Locating a prescribed lattice parameter a among crystals of the CdI2 type

Task: among 9 crystals of the CdI2 type, find one with a lattice parameter a of 4.479 Å (tolerance 0.070 Å). Method: r2SCAN, in GPAW, one candidate per run. The mean atomic mass of each candidate is already known:

| candidate | mean atomic mass (u) |
|---|---|
| Nb2C | 65.9 |
| Ta2C | 124.6 |
| Co2Pd | 74.8 |
| V2C | 38.0 |
| NbMo2 | 94.9 |
| CoNi2 | 58.8 |
| SrGe2 | 77.6 |
| BaGe2 | 94.2 |
| Mg2Pb | 85.3 |

The choice is guided by earlier results for crystals of the CdI2 type, in which those with a higher mean atomic mass mostly also have a larger lattice parameter a.

For BaGe2, the first candidate, the lattice parameter a is 4.250 Å.

The result falls short of the target. Next: NbMo2, whose mean atomic mass is higher (94.9 u). Result: 4.503 Å.

The result matches the target 4.479 Å, so this is the crystal looked for. The search stops after two runs.